**Finding the biaxial strain in the (001) plane that gives LiZnP (half-Heusler) a chosen density**

Using UPET with PET-OMAD-S, we search for the biaxial strain in the (001) plane giving LiZnP (half-Heusler) a density of 3.88 g/cm³, within 0.01 g/cm³. We can run at -2, -1, 0, +1 and +2 % only.

The first run, at 0 %, gives 3.76 g/cm³. Next comes -1 %, chosen because stretching a crystal usually lowers its density and the value so far is too low. This run gives 3.82 g/cm³. From a straight line through the two latest results, the target should lie near -2.0 %. The closest setting, -2 %, gives 3.87 g/cm³. That is close enough to the target of 3.88 g/cm³, and the search stops here.